## Determination of the thickness of a film with (001) faces at which MgZnO2 (I4_1/amd) attains a target band gap

For MgZnO2 (I4_1/amd), the thickness of a film with (001) faces giving a band gap of 1.84 eV, with a tolerance of 0.01 eV, was searched for. The calculations were carried out at the r2SCAN level using VASP 6.6.1. Only the settings 4.3, 6.4, 8.5 and 10.6 Å can be used for the runs.

Initially, 10.6 Å was used, and 1.98 eV was obtained.

A value above the target was obtained in the first run, which used a setting at one end of the range. The search is therefore continued on the one remaining side, with 8.5 Å. The result is 1.93 eV.

As the last step fell short in the correct direction, the next run was performed at 6.4 Å. It gave 1.84 eV.

The target of 1.84 eV is thus met within the tolerance, and the search is ended after three runs.